Task: find the strain along [100] under uniaxial stress at which the volume per atom of CrFeSi2 (P2_1) reaches 11.365 Å³, within 0.010 Å³. Each trial is a PBEsol calculation in VASP 6.6.1. You may choose from -1.5, 0, +1.5 and +3 %, and no other settings are possible.

Starting at 0 %, the result is 11.246 Å³. So far the result is too low, and it is known that stretching a crystal usually gives it more volume. The search therefore continues with +3 % and obtains 11.364 Å³. This result lies within the tolerance, and the search ends here.